Which of 8 films with (111) faces that contain fluorine has an electron affinity of 5.03 eV, within 0.20 eV? Candidates are calculated one by one, using PBE in Quantum ESPRESSO. The table below lists the mean nearest-neighbour distance of every candidate, as obtained in earlier calculations.

\begin{tabular}{lrrr}
\hline
candidate & crystal structure & film & mean nearest-neighbour distance (Å) \\
\hline
BaF2(111) & fluorite & 10.8 Å & 2.68 \\
CdF2(111) & – & 10 Å, F at the surface & 2.37 \\
PbF2(111) & fluorite & 10.4 Å & 2.52 \\
CaF2(111) & fluorite & 15.9 Å & 2.38 \\
SrF2(111) & fluorite & 16.9 Å & 2.52 \\
Si4F(111) & – & 13 Å, H-capped, F at the surface & 2.07 \\
Cd3Br2F4(111) & – & 10 Å, Br at the surface & 2.46 \\
Cd3Cl2F4(111) & – & 10 Å, Cl at the surface & 2.44 \\
\hline
\end{tabular}

The selection draws on earlier results for films with (111) faces that contain fluorine, in which a larger mean nearest-neighbour distance has mostly been accompanied by a smaller electron affinity.

1. SrF2(111) was calculated first and gives 1.31 eV.
2. Next comes Si4F(111), chosen for its smaller mean nearest-neighbour distance of 2.07 Å because the last result was too low, and it yields 5.81 eV.
3. Since the value is too high, the search moves to a larger mean nearest-neighbour distance and takes CdF2(111) (2.37 Å), which yields 5.20 eV.

This crystal fits the target, and the search stops here.